**Target volume per atom for Rb2SiF6 (Fm-3m): search over the strain along [111] under uniaxial stress**

This page records a search for the strain along [111] under uniaxial stress that gives Rb2SiF6 (Fm-3m) a volume per atom of 16.535 Å³, within 0.007 Å³. All runs were made with PET-MAD-S 1.6 in UPET 0.3.1. Runs may be carried out at -1, -0.5, 0, +0.5 and +1 %, and at no other settings.

The first run is made at +1 %, and 16.565 Å³ is obtained.
Because stretching a crystal usually gives it more volume, a value that is too high indicates on which side the next setting should lie. The setting 0 % was taken and yielded 16.496 Å³.
About +0.57 % is obtained as a linear estimate from the last two runs. +0.5 % is the nearest setting available, and 16.530 Å³ is found there.
Since the tolerance is satisfied, the search stops at this point, after three runs.

A complete list of the runs described above is given in the following table, in order of execution.

| strain (%) | volume per atom (Å³) |
|---|---|
| 1 | 16.565 |
| 0 | 16.496 |
| 0.5 | 16.530 |